There are 12 crystals of three elements to choose from, and the aim is an effective hole mass of 0.28 mₑ, within 0.07 mₑ. Each candidate's effective hole mass is computed separately at the PBEsol level in the unnamed plane-wave code. Earlier calculations give the minimum direct gap of each candidate, as listed in the table below.

| candidate | structure | minimum direct gap (eV) |
|---|---|---|
| Y2ReO5 | P4/n | 0.8 |
| GaAlN2 | Pmc2_1 | 3.0 |
| Al2Ga3P5 | R3m | 1.8 |
| NbBiO4 | P-4m2 | 0.8 |
| GeC3O8 | C2 | 4.2 |
| ZrCdN2 | P3m1 | 1.3 |
| Ba3SeS2 | P-3m1 | 2.1 |
| Cs2Ge2O3 | R-3m | 1.0 |
| Mg2AsN3 | Cmc2_1 | 2.8 |
| Ge2CO6 | C2 | 3.8 |
| ZnTe2O5 | Pbcn | 2.3 |
| Li2CrO4 | Cmcm | 2.5 |

Earlier results for crystals of three elements show that those with a larger minimum direct gap mostly have a larger effective hole mass, and this guides the choice of candidate. Starting with ZnTe2O5, one obtains an effective hole mass of 0.66 mₑ. Being too high, the result points towards a smaller minimum direct gap. The choice falls on Al2Ga3P5 (1.8 eV), which gives 0.26 mₑ. This is the crystal that was looked for, and no further candidates need be examined.